Sought is the pressure that brings the band gap of MgSc2GeO6 (P2_1/c) to 6.51 eV, to within 0.01 eV, as calculated with HSE06 in the unnamed code. The crystal structures were relaxed beforehand with another method, r2SCAN. Results can be obtained for 0, 5, 10 and 15 GPa, and for no other settings.

Starting at 0 GPa, the result is 6.31 eV. Result of the first run: too low, at an extreme setting. That leaves the settings on one side only. Next: 10 GPa, which gives 6.50 eV. The search therefore ends here, after two runs, with a result close enough to 6.51 eV.